The task is to find, among 11 crystals that contain cobalt, a crystal with a formation energy of -0.507 eV/atom within 0.020 eV/atom. We calculate one candidate after another with LDA, using Quantum ESPRESSO. From earlier calculations, I already know the mean nearest-neighbour distance of every candidate:

| candidate | mean nearest-neighbour distance (Å) |
|---|---|
| CoPtRuMoSi8 (P2/m) | 2.35 |
| Co3Ni3Pt2 (P-4m2) | 2.51 |
| AlCo2Mo (P4/mmm) | 2.45 |
| Fe4CoNiPt2 (R3m) | 2.37 |
| CoSi (CsCl type) | 2.36 |
| Fe2CoNiB2 (Fmm2) | 2.08 |
| Ti3TaCo12 (R-3m) | 2.47 |
| Al6CoCu (P-6m2) | 2.41 |
| Co2PdSi6 (P-3m1) | 2.27 |
| CoIrRu (P3m1) | 2.53 |
| In2Fe4Co (R-3m) | 2.42 |

To choose the next candidate, I rely on earlier results for crystals that contain cobalt: those with a larger mean nearest-neighbour distance mostly have a higher formation energy.

We begin the search with Al6CoCu. Its formation energy comes out as -0.179 eV/atom. With the result above the target, we turn to a smaller mean nearest-neighbour distance. The candidate Co2PdSi6 has a mean nearest-neighbour distance of 2.27 Å and gives -0.506 eV/atom. This matches -0.507 eV/atom within the tolerance, so the search ends here after two runs.